Searching crystals with the chalcopyrite structure for a given volume per atom

The search covers 11 crystals with the chalcopyrite structure. Goal: a volume per atom of 20.78 Å³, within 0.30 Å³. Each candidate is run separately with PBEsol in the unnamed code.

For all candidates, the mean atomic mass is available beforehand:

```
candidate  mean atomic mass (u)
AgInTe2                   119.5
GaAgSe2                    83.9
GaCuSe2                    72.8
CuCrO2                     36.9
AgGaS2                     60.4
CdSiP2                     50.6
ZnGeAs2                    72.0
ZnGeP2                     50.0
ZnSnP2                     61.5
CdGeAs2                    83.7
InAgSe2                    95.2
```

Among crystals with the chalcopyrite structure, those with a higher mean atomic mass mostly have a larger volume per atom, according to earlier results. The choice follows that.

The first candidate is InAgSe2. Its volume per atom comes out as 27.29 Å³.

The last result is above the target, so the search moves to a lower mean atomic mass. ZnSnP2, with 61.5 u, gives 22.28 Å³.

Linear estimate from the last two results: a mean atomic mass near 51.4 u. Of the remaining candidates, CdSiP2, at 50.6 u, comes nearest. Result: 20.91 Å³.

This is the crystal that was looked for.